We want to find the biaxial strain in the (001) plane at which NiCu2Ag3Sn2 (Pm) has a density of 9.34 g/cm³, allowing a tolerance of 0.02 g/cm³. The calculations use PBEsol in VASP. The calculations are restricted to the following settings: 0, +1.5, +3 and +4.5 %.

The first run, at 0 %, gives 9.80 g/cm³. With the value too high, the choice of the next setting follows from the fact that stretching a crystal usually lowers its density. Accordingly, +3 % is tried next, and it yields 9.51 g/cm³.

Based on a linear estimate through the last two runs, the target should lie at about +4.8 %. At +4.5 %, the nearest available setting, the result is 9.35 g/cm³. This lies within the tolerance, which completes the search.